At what pressure does the mean nearest-neighbour distance of TaNbTl2S5O (Pmmm) come to 2.4587 Å, within 0.0010 Å? This is answered by calculations with PET-OMAD-S, carried out in UPET 0.3.1. Within this data set, results can only be looked up at 0, 1, 2 and 3 GPa.

A first run is made at 0 GPa. It gives 2.4809 Å.
So far the value is too high. It is known that pressure usually brings the atoms closer together. This points to 1 GPa as the next setting, and the run there gives 2.4732 Å.
From a straight line through the last two points, the target lies at about 2.9 GPa. The run at 3 GPa, which is closest to that, gives 2.4588 Å.
This meets the target of 2.4587 Å within the tolerance. The search took three runs in total.

For reference, every run mentioned so far is collected in the following table in the order it was carried out.

```json
[
  {"pressure (GPa)": 0, "mean nearest-neighbour distance (Å)": 2.4809},
  {"pressure (GPa)": 1, "mean nearest-neighbour distance (Å)": 2.4732},
  {"pressure (GPa)": 3, "mean nearest-neighbour distance (Å)": 2.4588}
]
```